We want to find the biaxial strain in the (0001) plane at which AlGaSeS (P3m1) has a volume per atom of 22.72 Å³, give or take 0.08 Å³. To get there we run PBE+D3(BJ) calculations in VASP. Keep in mind that runs are possible only at -1.2, 0, +1.2 and +2.4 %, and at no other setting.

At 0 %, our first calculation comes out at 22.95 Å³. The value so far is too high. We know that stretching a crystal usually gives it more volume, so the next setting should be on the side this points to. That is -1.2 %, and it gives 22.54 Å³. No setting hits the target here. The neighbours -1.2 % and 0 % bracket 22.72 Å³, yet both miss by more than the tolerance. The nearest result comes from -1.2 %, at 22.54 Å³, and a straight line between the two puts the crossing near -0.7 %.